Searching crystals that contain tin for a target maximum atomic spin moment

The question is which of 11 crystals that contain tin has a maximum atomic spin moment of 3.04 μB, within 0.20 μB. We calculate the maximum atomic spin moment for one candidate at a time, with PBE+U in VASP. Previous calculations provide the volume per atom of all candidates, and we summarise them in the table that follows.

| candidate | structure | volume per atom (Å³) |
|---|---|---|
| CsCrSn3O8 | Cm | 14.1 |
| K2Co3SnF12 | R-3m | 17.0 |
| KCoSn3O8 | Cm | 13.2 |
| CrSnB2O6 | P-1 | 10.5 |
| CaCoSn2O6 | C2/c | 13.2 |
| Mn4SiSnO8 | I-4m2 | 11.9 |
| GdIr4Sn6 | I-42m | 22.0 |
| MnSnF4 | C2/c | 17.9 |
| Eu5Sn2P6 | Pbam | 26.5 |
| Gd3Co2Sn7 | P-1 | 23.6 |
| CrTlSnF7 | Cmcm | 15.8 |

To guide the choice, we rely on a trend seen in earlier results for crystals that contain tin: where the volume per atom is larger, the maximum atomic spin moment is mostly larger as well. For Mn4SiSnO8, the first candidate, the maximum atomic spin moment is 4.59 μB. We are above the target and go to a smaller volume per atom: the calculation for CrSnB2O6, with a volume per atom of 10.5 Å³, yields 3.01 μB. This value matches the target of 3.04 μB, so the crystal is the one sought, and we stop here.